# Tuning the gap between filled and empty levels of Si3N4 (P6_3/m) by share of Si replaced by Pb

Target: gap between filled and empty levels of Si3N4 (P6_3/m) equal to 5.8 eV ± 0.1 eV, varying the share of Si replaced by Pb. Method: HSE06, run in the unnamed code. Calculations are available only at the following settings: 0, 4.17, 8.33 and 16.67 %.

The search begins at 16.67 %, where the value obtained is 3.1 eV. An extreme setting was used first and gave a value below the target. The search is thus confined to the settings on the opposite side, of which 4.17 % is taken next. It yields 4.3 eV. The change was in the correct direction but too small. Continuing to 0 % gives 5.8 eV. With this result the target of 5.8 eV is reached within the tolerance, and the search stops.